### Pressure needed for a given lattice parameter c in HfSnSe4 (P4/mmm)

Target for HfSnSe4 (P4/mmm): lattice parameter c of 6.972 Å, tolerance 0.010 Å. The setting varied is pressure. Calculations use PET-MAD-S 1.6 in UPET. The grid of settings is fixed at 0, 1, 2 and 4 GPa, so every run has to use one of these.

The first calculation, at 0 GPa, returns 7.073 Å.

Current result: too high. Because pressure usually shortens the lattice parameters, 1 GPa is the setting to try next. The run gives 6.999 Å.

The step went the right way but too little. At 4 GPa the result is 6.815 Å.

The results at 1 GPa and 4 GPa lie on either side of the target. 2 GPa gives 6.931 Å.

The target of 6.972 Å is bracketed by the neighbouring settings 1 GPa and 2 GPa, yet both results miss the tolerance. The nearer one is 1 GPa, giving 6.999 Å. A straight line between them reaches 6.972 Å at about 1.4 GPa. No available setting meets the target.